Finding the biaxial strain in its plane that gives GaIn5Se6 (single layer) the wanted minimum direct gap

At which biaxial strain in its plane does the minimum direct gap of GaIn5Se6 (single layer) reach 1.16 eV, within 0.04 eV? We answer this with calculations using PBE in GPAW 26.7.0. We can only run the calculations at the following settings: 0, +1.2, +2.4 and +4.8 %. Values in between are not available.

Our first run is at 0 %. It gives 1.55 eV. Here is what we know so far: the first run used the end of the range, and its value is too high. The remaining settings all lie on one side of it. Trying +1.2 % next, we get 1.34 eV. The linear estimate from the last two runs is about +2.2 %. The closest setting we can use is +2.4 %, which gives 1.16 eV. This result is within the tolerance, and we are done after three runs.